Calculations with PBEsol in the unnamed code are used to find the biaxial strain in the (0001) plane that brings the minimum optical phonon frequency of MgZnO2 (R-3m) to 161.9 cm⁻¹, within 0.7 cm⁻¹. Calculations are available only at the following settings: -4.5, -3, -1.5 and 0 %.

A first run is made at −4.5 %. It gives 176.2 cm⁻¹. A value that is too high at an extreme setting leaves one direction open. The search moves to −3 %, which gives 172.2 cm⁻¹. The last two runs, joined by a straight line, meet the target at about +0.9 %. The run at 0 %, the nearest available, gives 162.0 cm⁻¹. The result meets the target of 161.9 cm⁻¹ within the tolerance, so no further run is needed. The search took three runs.